### Pressure needed for a given lattice parameter a in MnFe6Co (Pmm2)

Goal: find the pressure at which the lattice parameter a of MnFe6Co (Pmm2) reaches 3.8874 Å, within 0.0060 Å. Calculations with CHGNet 0.3.0 in the chgnet package. The grid of settings is fixed at 0, 4, 8, 12 and 16 GPa, so every run has to use one of these.

The starting run, at 16 GPa, yields 3.8626 Å. As pressure usually shortens the lattice parameters, a value that is too low calls for a step toward 12 GPa. That run gives 3.8858 Å. This result is close enough to 3.8874 Å, and the search ends.